At what biaxial strain in the (0001) plane does the volume per atom of GaInSbN (R3m) reach 21.664 Å³, within 0.030 Å³? This is determined by calculations with PBEsol in VASP. Only the settings 0, +0.8, +1.6 and +2.4 % are available for runs.

The first run, at 0 %, gives 21.447 Å³. As stretching a crystal usually gives it more volume, and the present result is too low, the setting +0.8 % lies on the appropriate side. Its run gives 21.672 Å³. This is within the tolerance, and the search ends here. Interpolating between the runs gives about +0.772 % for a value of exactly 21.664 Å³.